# Finding the share of Si replaced by Ge at which FeSi (P2_13) reaches a target mean nearest-neighbour distance

To find the share of Si replaced by Ge that gives FeSi (P2_13) a mean nearest-neighbour distance of 2.319 Å (within 0.005 Å), I ran a series of MACE-MPA-0 calculations in MACE. Runs can be set up at 0, 12.5, 50, 75 and 100 %, but not at any setting other than these.

A first run at 75 % comes out at 2.342 Å. Too high so far. To see which way the value moves, a second run at 100 % is needed, and it gives 2.367 Å.

Drawing a straight line through the last two points puts the target near 52 %. I used 50 %, the closest available setting, and got 2.316 Å. This is within tolerance. The answer is 50 %, with 2.316 Å against the target of 2.319 Å, found in three runs.